Finding the biaxial strain in the (0001) plane at which Mg4Zn3O7 (R-3m) reaches a given band gap

For Mg4Zn3O7 (R-3m), the band gap depends on the biaxial strain in the (0001) plane. Using PBEsol in Quantum ESPRESSO, we search for the biaxial strain in the (0001) plane that gives 2.512 eV, within 0.006 eV. Consider only -3, -2, -1 and 0 %, since runs at any other setting are not possible here.

At 0 %, the calculation yields 2.396 eV. The first value is too low, and it was obtained at an end of the range. Only one direction is left. Setting -2 % gives 2.481 eV. From the last two runs, a linear estimate gives -2.7 %. The run at the nearest setting, -3 %, yields 2.515 eV. The tolerance is satisfied, and the search is complete.

All runs are tabulated below in the order performed.

```
strain (%)	band gap (eV)
0	2.396
-2	2.481
-3	2.515
```